## HgI (I4/mmm): volume per atom against biaxial strain in the (001) plane

We search for the biaxial strain in the (001) plane that brings the volume per atom of HgI (I4/mmm) to 36.529 Å³. The tolerance is 0.100 Å³. All runs use HSE06+D3 in VASP. The runs are limited to -3, -2, -1 and 0 %.

At 0 %, the first run yields 37.267 Å³. The value so far is too high. We know that stretching a crystal usually gives it more volume. This points to −2 % as the next setting. It gives 35.899 Å³. Drawing a straight line through the last two results gives about −1.1 %. The nearest setting we can use is −1 %. There the value is 36.569 Å³. This falls within the tolerance of the target value, 36.529 Å³. The search ends after three runs.